For CaSn3 (Cu3Au type), the question is which strain along [001] under uniaxial stress yields a mean nearest-neighbour distance of 3.279 Å, within 0.002 Å. The answer is sought through PBEsol calculations performed with Quantum ESPRESSO. Results can be obtained at 0, +1, +2 and +3 %. Intermediate or additional settings are not available.

The run at 0 % returns 3.311 Å. An extreme setting was used for the first run, and the resulting value exceeded the target. The remaining settings all lie on one side of it. Of these, +2 % came next and gave 3.290 Å. A straight line through the last two runs reaches the target at about +3.0 %. The nearest available setting, +3 %, gives 3.279 Å. This meets the target within the tolerance. The search concludes after three runs.